Searching crystals with the half-Heusler structure that contain antimony for a given maximum atomic spin moment

To find a crystal with a maximum atomic spin moment of 2.7 μB, within 0.2 μB, candidates from a set of 11 crystals with the half-Heusler structure that contain antimony are calculated one by one. The calculations use PBEsol in the unnamed plane-wave code.

The table below lists the volume per atom of each candidate, taken from earlier calculations.

| candidate | volume per atom (Å³) |
|---|---|
| ErNiSb | 20.36 |
| MnPtSb | 19.31 |
| MnNiSb | 16.40 |
| GdPtSb | 23.63 |
| MnPdSb | 19.12 |
| MnRhSb | 18.05 |
| FeNiSb | 15.95 |
| DyNiSb | 20.50 |
| GdNiSb | 20.91 |
| MnCuSb | 17.77 |
| HoNiSb | 20.50 |

Within crystals with the half-Heusler structure that contain antimony, previous results show a link between the two properties: a larger volume per atom mostly means a larger maximum atomic spin moment. The next candidate is chosen with this in mind. The search starts with HoNiSb, whose maximum atomic spin moment turns out to be 3.7 μB. Too high, so the next choice is MnPdSb, whose volume per atom is smaller (19.12 Å³). The result is 3.8 μB. The result for MnPdSb moved away from the target, against the rule of thumb. So the volume per atom is not all that counts, and the search continues. To bring the result down, the search picks a crystal with a smaller volume per atom: MnRhSb (18.05 Å³). It gives 3.4 μB. Drawing a straight line through the last two points gives a volume per atom of roughly 16.18 Å³ for the target, and the nearest remaining candidate, MnNiSb (16.40 Å³), yields 3.5 μB. Against the rule of thumb, the result moved away from the target with MnNiSb. The volume per atom does not account for everything, so the search goes on. To bring the result down, the search picks a crystal with a smaller volume per atom: FeNiSb (15.95 Å³). It gives 2.8 μB. With this result the search is complete. It took five runs in total.